Calculations with PBEsol in VASP 6.6.1 were run to find the biaxial strain in the (010) plane that brings the density of WSb2O6 (Aea2) to 7.117 g/cm³, within 0.007 g/cm³. For this search, the permitted settings are -2, -1, 0, +1 and +2 % and no others.

The search begins at +2 %, which gives 7.077 g/cm³. So far the value is too low. Since stretching a crystal usually lowers its density, the next setting lies on the side that corrects this, and 0 % gives 7.149 g/cm³. The last two runs, joined by a straight line, point to about +0.9 %. Taking the nearest setting, +1 %, gives 7.116 g/cm³. That is close enough to 7.117 g/cm³, so the search stops after three runs.